The aim of this part was to find the biaxial strain in the (010) plane at which the minimum direct gap of TaVSb2O10 (Amm2) reached 1.212 eV, within 0.010 eV. To answer this, calculations were run with PBEsol in Quantum ESPRESSO 7.5. For this question, the available settings were 0, +0.75, +1.5 and +2.25 %, and each run used one of these values.

The first setting tried was 0 %, and the result was 1.375 eV.

Since the first run had been at the end of the available settings and its value was too high, the remaining candidates all lay on one side. Running +0.75 % next gave 1.290 eV.

The last two runs, joined by a straight line, pointed to about +1.44 %. Since the nearest available setting was +1.5 %, the run was made there. It gave 1.205 eV.

This was close enough to 1.212 eV: +1.5 % gave 1.205 eV, and the search was finished after three runs.